Which of 12 crystals of space group R3m has a maximum zone-centre phonon frequency without LO shift of 472.0 cm⁻¹, within 30.0 cm⁻¹? The maximum zone-centre phonon frequency without LO shift is calculated with r2SCAN+rVV10 in VASP 6.6.1, one candidate at a time.

The table below lists the volume per atom of every candidate, taken from earlier calculations.

```
candidate  volume per atom (Å³)
GeTe                      27.24
MoS2                      18.01
GeSe                      22.93
ScInTeSe2                 26.73
SnTe                      32.17
MoTeS                     21.33
TaSiC2                    12.69
GeSb2Se4                  25.97
SiSnC2                    13.59
GaInSe2                   26.97
GeS                       20.44
InSbTe2S                  29.11
```

Earlier results for crystals of space group R3m show that those with a larger volume per atom mostly have a lower maximum zone-centre phonon frequency without LO shift, and this guides the choice.

As a first candidate, SiSnC2 gives 875.7 cm⁻¹.

With the value above the target, GeSe is chosen for its larger volume per atom of 22.93 Å³. It yields 171.3 cm⁻¹.

The last two results, joined by a straight line, point to a volume per atom of about 18.94 Å³. Of those left, MoS2 with 18.01 Å³ is nearest. It yields 468.8 cm⁻¹.

The search among the candidates therefore ends with this crystal, whose result lies within the tolerance.